The task: find the biaxial strain in the (001) plane at which NiPtSiGe (Pm) has a mean nearest-neighbour distance of 2.3872 Å, to within 0.0007 Å. Each run is a PET-OMat-S calculation in UPET. The choice is limited to -1.5, 0, +1.5 and +3 %, the only settings at which runs can be made.

The first run, at +3 %, gives 2.3920 Å. The current value is too high. Since stretching a crystal usually moves its atoms apart, we choose +1.5 %, and the result is 2.3874 Å. This meets the target within the tolerance, and the search ends.